Locating the thickness of a film with (110) faces at which MgHgTe2 (I-42d) reached the desired minimum direct gap

The question was at which thickness of a film with (110) faces the minimum direct gap of MgHgTe2 (I-42d) would reach 1.885 eV, within 0.007 eV. Calculations with r2SCAN+D3(BJ) in the unnamed plane-wave code were used to answer it. Only the settings 6.8, 9.1, 11.4 and 13.7 Å were open to calculation.

At 9.1 Å, the first calculation yielded 1.864 eV. As the result lay below the target and the direction was not yet known, a second run was made at 13.7 Å. This gave 1.698 eV. The value had moved away from the target, so the next run went the other way, to 6.8 Å, and gave 1.882 eV. Since the value was within the tolerance, the search concluded, having required three runs in all.